Let's find the pressure at which the lattice parameter c of CdSe (wurtzite) hits 7.111 Å, within 0.004 Å. We use CP2K with PBE for each run. The settings we can run are 0, 0.5, 1 and 1.5 GPa, and those are the only ones available to us.

A first run at 0 GPa gives 7.180 Å. The value so far is too high. We know that pressure usually shortens the lattice parameters, so the next setting should be on the side this points to. That is 1 GPa, and it gives 7.132 Å.

If we draw a straight line through the last two points, it hits the target near 1.44 GPa. So we run at 1.5 GPa, the closest available setting, and get 7.109 Å. That falls within the tolerance, so we are done.